Using VASP with rev-vdW-DF2, the minimum direct gap was computed candidate by candidate to find which of 12 sheets that contain selenium comes to 1.58 eV within 0.03 eV. For reference, the table below lists the mean nearest-neighbour distance of all candidates, taken from earlier calculations.

<table>
<tr><th>candidate</th><th>form</th><th>mean nearest-neighbour distance (Å)</th></tr>
<tr><td>Sc2TeSe2</td><td>3 layers</td><td>2.74</td></tr>
<tr><td>Ga2TeSe</td><td>parallel, Te over Ga</td><td>2.52</td></tr>
<tr><td>Bi3SbTeSe3S2</td><td>single layer</td><td>2.84</td></tr>
<tr><td>Ge2Bi2Se5</td><td>single layer</td><td>2.84</td></tr>
<tr><td>Pb4TeSe2S</td><td>2 layers</td><td>2.84</td></tr>
<tr><td>GaSe</td><td>parallel, Se over Se</td><td>2.47</td></tr>
<tr><td>Ge2BiSbSe5</td><td>single layer</td><td>2.83</td></tr>
<tr><td>ZrSeS</td><td>4 layers</td><td>2.61</td></tr>
<tr><td>W2TeSe3</td><td>single layer</td><td>2.57</td></tr>
<tr><td>GeSe</td><td>turned 180°, Ge over Ge</td><td>2.56</td></tr>
<tr><td>GeSn3Se4</td><td>single layer</td><td>2.75</td></tr>
<tr><td>W2Se3S</td><td>2 layers</td><td>2.48</td></tr>
</table>

The choice of candidates was guided by earlier results for sheets that contain selenium, in which those with a larger mean nearest-neighbour distance mostly show a smaller minimum direct gap.

The search opens with Ge2Bi2Se5, whose minimum direct gap comes out at 0.83 eV.

Below target. Next is Ga2TeSe, chosen for its smaller mean nearest-neighbour distance (2.52 Å), with the result 0.80 eV.

Contrary to the rule of thumb, the value for Ga2TeSe lies further from the target, which indicates that the mean nearest-neighbour distance alone does not decide the outcome. Since the value is below the target, the next choice is GaSe, whose mean nearest-neighbour distance is smaller at 2.47 Å. The result is 1.58 eV.

Because this result lies within the tolerance, this crystal is the one sought, identified after three runs.